Target: a maximum zone-centre phonon frequency without LO shift of 303.5 cm⁻¹ ± 0.6 cm⁻¹ for TiAg (P4/nmm). The setting varied is strain along [001] under uniaxial stress, and each run is an LDA calculation in the unnamed code. The available settings are limited to -1.5, -0.75, 0, +0.75 and +1.5 %.

The search begins at 0 %, which yields 306.9 cm⁻¹. Being too high, the first result leaves the direction open. A second run at −0.75 % returns 309.7 cm⁻¹. The last two runs, joined by a straight line, point to about +0.91 %. Taking the nearest available setting, +0.75 %, gives 303.5 cm⁻¹. As this is close enough to the target of 303.5 cm⁻¹, no further runs were needed.